A screen of crystals that contain sodium by minimum direct gap

Here the question is which of 10 crystals that contain sodium gives a minimum direct gap of 5.9 eV. A deviation of 0.2 eV is allowed. The minimum direct gap is calculated candidate by candidate, using PBEsol in Quantum ESPRESSO. The geometries were not relaxed in this step. They had been relaxed with PBE before.

For each candidate, the mean atomic mass is known in advance. It is shown below.

| candidate | structure | mean atomic mass (u) |
|---|---|---|
| NaC | I4_1/acd | 17.5 |
| Na3CuCl4 | P-43m | 34.3 |
| NaLiTa2O6 | R3 | 48.8 |
| Na2S | antifluorite | 26.0 |
| Na2OsO4 | P-62m | 42.9 |
| Na2S | Pnma | 26.0 |
| Na4PdPtF12 | R-3m | 34.5 |
| Na3CuBr4 | P-43m | 56.5 |
| NaLiB2O4 | I-4 | 14.4 |
| Na5LiF6 | C2/m | 19.7 |

Among crystals that contain sodium, a higher mean atomic mass mostly goes with a smaller minimum direct gap. Earlier results show this. We use it to pick the next candidate. The first calculation is for Na3CuBr4. It gives a minimum direct gap of 1.7 eV. This lies below the target. A lower mean atomic mass should help. Na3CuCl4 is taken next, with a mean atomic mass of 34.3 u. The result is 1.8 eV. The result is below the target. A crystal with a lower mean atomic mass is needed. NaLiB2O4 has a mean atomic mass of 14.4 u, and it gives 6.6 eV. A linear estimate from the last two results gives a mean atomic mass of about 17.3 u. NaC is nearest among those left. Its mean atomic mass is 17.5 u, and it gives 3.4 eV. In all, four runs were made. None of them gave the wanted crystal. By the rule that guided the search, its mean atomic mass should be between 14.4 u and 17.5 u. No untried candidate has a mean atomic mass in that range. The closest value, 6.6 eV, was found for NaLiB2O4.